# Looking among crystals of three elements for one with a given volume per atom

Among 15 crystals of three elements, I looked for one with a volume per atom of 30.466 Å³ (within 0.400 Å³), calculating the candidates one after another with MACE-MPA-0 in MACE. The mean atomic mass, known beforehand for all candidates, is given in the table below.

| candidate | mean atomic mass (u) |
|---|---|
| AlNi6Sb (Pmm2) | 63 |
| GdGa3O6 (Cm) | 46 |
| TaNbN2 (Amm2) | 75 |
| MgZn4O5 (Imm2) | 37 |
| Hf4AlGa3 (Pmmm) | 119 |
| NaLi7O4 (P-43m) | 11 |
| Si3GeC2 (I-4m2) | 30 |
| Mg3Zn2S5 (C2/m) | 36 |
| Li2InNi (F-43m) | 47 |
| Cd3PbTe4 (Pm-3m) | 132 |
| ZrCoSb (half-Heusler) | 91 |
| Ti3AlC (Pm-3m) | 37 |
| CdSnO2 (Pm) | 66 |
| Sc4Al3Cu (Im-3m) | 41 |
| HoNiSb (half-Heusler) | 115 |

The choice of candidates is guided by earlier results for crystals of three elements, in which a higher mean atomic mass has mostly gone together with a larger volume per atom. For the first candidate, Sc4Al3Cu, the calculated volume per atom is 18.921 Å³. That is too low, so the next candidate should have a mean atomic mass that is higher: Hf4AlGa3, with 119 u. It gives 18.399 Å³. This is a step away from the target for Hf4AlGa3, which the rule of thumb did not predict, so the mean atomic mass is not the whole story. The search continues with the remaining candidates. Being too low, this calls for a candidate with a mean atomic mass that is higher. Cd3PbTe4, at 132 u, gives 30.632 Å³. This is the crystal we were looking for, so the search stops here.